# Setting the volume per atom of KCr2TlF6 (Fm-3m) through the choice of biaxial strain in the (001) plane

The aim is the biaxial strain in the (001) plane that brings the volume per atom of KCr2TlF6 (Fm-3m) to 14.81 Å³, within 0.03 Å³. Calculations with AM05 in SIESTA answer this. The accessible settings are limited to 0, +1, +2 and +3 %.

We start at +1 %, which gives 14.62 Å³. +2 % is chosen next because the value is too low and stretching a crystal usually gives it more volume. It gives 14.81 Å³. This is within tolerance of the target, and the search ends.